### Finding the strain along [001] under uniaxial stress that gives Hf2GeN4 (I-42d) a chosen electronic permittivity

Calculations with PBEsol in the unnamed code locate the strain along [001] under uniaxial stress at which the electronic permittivity of Hf2GeN4 (I-42d) comes to 7.84, accepting a deviation of 0.01. We compute this quantity only at -2.4, -1.2, 0, +1.2 and +2.4 %.

The search begins at 0 %, which yields 7.79.

The value falls short of the target. Since one run does not reveal the direction, we calculate a second point at -1.2 % and obtain 7.84. With this value inside the tolerance around the target of 7.84, the search concludes.